For Al (P6_3/mmc), the biaxial strain in the (0001) plane is sought at which the density comes to 2.699 g/cm³, with a tolerance of 0.004 g/cm³. The runs are MEAM calculations performed in LAMMPS. Only the settings 0, +1, +2 and +3 % are accessible to the calculations.

Starting at +1 %, the calculation returns 2.669 g/cm³. The current value is too low. It is known that stretching a crystal usually lowers its density. The search therefore moves to 0 %, which yields 2.699 g/cm³. This value meets the target of 2.699 g/cm³ within the tolerance, and no further run is needed.